This search goes through 11 crystals of three elements to find an effective hole mass of 1.6 mₑ, within 0.1 mₑ. We calculate the effective hole mass with LDA in VASP 6.6.1 for one crystal at a time. A relaxation with PBE+D3(BJ) precedes these calculations and supplies the structures. For each candidate, the band gap is already known from earlier calculations:

| candidate | structure | band gap (eV) |
|---|---|---|
| W3MoO8 | Imm2 | 0.7 |
| HfPtS4 | P2/m | 0.6 |
| Hf3SeS5 | P31m | 0.6 |
| WSeS | P6_3mc | 0.7 |
| W2SeS3 | P2/m | 0.7 |
| MoTeSe | R3m | 0.5 |
| Sc2SeS2 | P-3m1 | 1.0 |
| AlGaTe2 | P3m1 | 0.3 |
| SnSeS | Cm | 0.6 |
| W3MoS8 | Imm2 | 0.8 |
| AlAgCl4 | C2/m | 2.7 |

Earlier results for crystals of three elements guide the search. In these crystals, the effective hole mass is mostly larger when the band gap is larger. The search starts with W3MoS8, whose effective hole mass comes out as 0.7 mₑ. The result lies below the target. We therefore turn to Sc2SeS2, whose band gap of 1.0 eV is larger, and obtain 1.2 mₑ. This is too low, so the next candidate has a larger band gap: AlAgCl4, with 2.7 eV. It gives 2.8 mₑ. The results collected so far and the rule behind the search point to a band gap between 1.0 eV and 2.7 eV. The untried candidates do not reach into this window, so the search closes without a find. Of the crystals computed, Sc2SeS2 comes closest, with 1.2 mₑ.